## Finding the biaxial strain in the (001) plane at which Na2MgGeO4 (C2/m) reaches a given density

To find the biaxial strain in the (001) plane that gives Na2MgGeO4 (C2/m) a density of 4.38 g/cm³ within 0.02 g/cm³, I ran PET-OMAD-S calculations in UPET 0.3.1. We can only run the calculations at -3, -1.5, 0, +1.5 and +3 %.

At +1.5 %, the first run gives 4.06 g/cm³. The value so far is too low. Since stretching a crystal usually lowers its density, the next run was 0 %, which gave 4.16 g/cm³. The last two runs give a linear estimate of about −3.3 %. The next run is at −3 %, the nearest setting, and gives 4.37 g/cm³. That is close enough to 4.38 g/cm³, so no further runs are needed.